The task: find the thickness of a film with (001) faces at which Li2PtF6 (P4_2/mnm) has a mean nearest-neighbour distance of 1.933 Å, to within 0.001 Å. Each run is a PBEsol calculation in VASP 6.6.1. Only the settings 4.6, 9.2, 13.7 and 18.3 Å are available for runs.

At 13.7 Å, the first result is 1.943 Å.

That is too high, and one run does not show which way to go, so we try 18.3 Å. It gives 1.948 Å.

Wrong direction. Going to the other side, at 9.2 Å, gives 1.933 Å.

That is close enough to the target of 1.933 Å, and we are done after three runs.